Question: at which pressure does the volume per atom of Na2HgO2 (I4/mmm) reach 14.1 Å³, within 0.1 Å³? I answer it with PET-OMAD-S calculations in UPET 0.3.1. I can only run the calculations at 0, 2.5, 5 and 7.5 GPa.

I start at 0 GPa, which gives 15.4 Å³.
The value so far is too high. Since pressure lowers the volume per atom, I moved to 2.5 GPa, which gives 14.7 Å³.
The linear estimate from the last two runs is about 4.6 GPa. Nearest setting available: 5 GPa. Result: 14.1 Å³.
Close enough to 14.1 Å³. I stop the search after three runs.